The target is a volume per atom of 27.45 Å³, within 0.50 Å³, among 10 crystals of space group I4_1/amd. Calculations with r2SCAN in VASP were done for one candidate at a time. The mean atomic mass was already available for all the candidates and is listed below.

```
candidate  mean atomic mass (u)
Ru                        101.1
As2Te                      92.5
MoS2                       53.4
As2S                       60.6
As2Se                      76.3
Ni                         58.7
Zn                         65.4
V                          50.9
TiO2                       26.6
In                        114.8
```

In earlier results for crystals of space group I4_1/amd, the mean atomic mass and the volume per atom mostly rise together, with a higher mean atomic mass going with a larger volume per atom, and this guided the choice.

I began with Ru, which gives 15.24 Å³.

Since the result is too low, I moved to In, whose mean atomic mass is higher at 114.8 u, and this gives 27.47 Å³.

Since this is within the tolerance, the search ended here with the crystal that was being looked for, having needed two runs.